Finding a chosen Fermi velocity among crystals of the CdI2 type

Which of 9 crystals of the CdI2 type has a Fermi velocity of 2.6 ×10⁵ m/s, within 0.4 ×10⁵ m/s? The Fermi velocity is calculated for one candidate at a time. The calculations use r2SCAN in VASP.

Earlier calculations give the volume per atom of each candidate. The table lists them.

<table>
<tr><th>candidate</th><th>volume per atom (Å³)</th></tr>
<tr><td>MgAl2</td><td>17.914</td></tr>
<tr><td>MnNi2</td><td>10.383</td></tr>
<tr><td>Al2In</td><td>19.462</td></tr>
<tr><td>Ga2Cu</td><td>14.904</td></tr>
<tr><td>Sn2O</td><td>19.459</td></tr>
<tr><td>Fe2Ni</td><td>11.495</td></tr>
<tr><td>Co2Ni</td><td>10.620</td></tr>
<tr><td>AgAu2</td><td>17.450</td></tr>
<tr><td>NaGe2</td><td>23.278</td></tr>
</table>

The choice is guided by earlier results. In crystals of the CdI2 type, the volume per atom and the Fermi velocity mostly rise together. A larger volume per atom points to a higher Fermi velocity.

1. First comes MgAl2. Its result is 12.2 ×10⁵ m/s.
2. This lies above the target. A smaller volume per atom should help. MnNi2 is taken next, with a volume per atom of 10.383 Å³. The result is 2.6 ×10⁵ m/s.

That is close enough to 2.6 ×10⁵ m/s. So this crystal is the answer. It took two runs.